PET-OMAD-S calculations in UPET are used to find the strain along [11-20] under uniaxial stress at which the transverse strain of Sc3AlN4 (R-3m) equals 0.41 % to within 0.04 %. Runs are available at -2, -1, +1 and +2 % and at no other settings.

The search opens with a run at -1 %, which gives 0.21 %.

The value obtained so far is too low. Since a crystal that is stretched in one direction usually shrinks across it, the next run uses -2 %, which gives 0.42 %.

The result is close enough to the target of 0.41 %, and no further runs are needed.